I look among 10 crystals of four elements for one with a transverse speed of sound of 3.863 km/s within 0.090 km/s, calculating each candidate in turn with PET-MAD-S 1.6 in UPET. The volume per atom of each candidate is known from earlier calculations and is listed below.

```
candidate   structure  volume per atom (Å³)
Ga2InB2As5      I-4m2                19.766
Nb3Al2WC2        P3m1                14.194
NbInSi2O8       I-4m2                10.626
Na2LiAs3S6       P2/m                18.191
Ca2Li2AsP        Pmm2                20.586
BaCu2AsP         I4mm                19.978
Ti2W3CN4         P3m1                10.035
TaNb2CN2           C2                11.084
CaTiMoO6         P312                12.554
NaLaTeSe          R3m                31.237
```

Among crystals of four elements, those with a larger volume per atom have mostly shown a lower transverse speed of sound in earlier results. I relied on this when selecting candidates. For Na2LiAs3S6, the first candidate, I get 3.210 km/s. Since the value is below the target, I choose CaTiMoO6, whose volume per atom is smaller at 12.554 Å³. Its result is 3.484 km/s. That is too low, so I take a crystal with a smaller volume per atom next: Ti2W3CN4, with 10.035 Å³. It gives 3.918 km/s. With this result, the search is complete. This is the crystal I was after.